Screening crystals of three elements for a specified formation energy

The target is a formation energy of -2.657 eV/atom, within 0.100 eV/atom, among 9 crystals of three elements. Calculations with SevenNet-0 in SevenNet 0.13.0 were done for one candidate at a time. The mean atomic mass was already available for all the candidates and is listed below.

| candidate | mean atomic mass (u) |
|---|---|
| SrMgF4 (Cmc2_1) | 31.32 |
| Ge3Se4O2 (P1) | 62.86 |
| BaFe2P2 (I4/mmm) | 62.19 |
| BaGaSn4 (P3m1) | 113.65 |
| YScO3 (P2/m) | 36.37 |
| Ni2CuSn (R3m) | 74.91 |
| Hf2TeN2 (P-3m1) | 102.52 |
| Co2NiSn6 (P-3m1) | 98.76 |
| ZrTi3O8 (P2/m) | 30.23 |

The choice of candidates was guided by earlier results for crystals of three elements, in which a higher mean atomic mass is mostly accompanied by a higher formation energy.

The search started with SrMgF4, giving a formation energy of -3.692 eV/atom.

The value is below the target, so the next candidate has a higher mean atomic mass. This is BaFe2P2 (62.19 u), which gives -0.890 eV/atom.

The last two results give a linear estimate of about 42.72 u for the mean atomic mass. Among those left, YScO3 comes nearest at 36.37 u, and its result is -3.477 eV/atom.

The search therefore ended without a match. On the basis of the results so far and the rule guiding the search, the crystal being sought should have a mean atomic mass between 36.37 u and 62.19 u, yet none of the untried candidates falls within that range. The closest result was that of YScO3, at -3.477 eV/atom.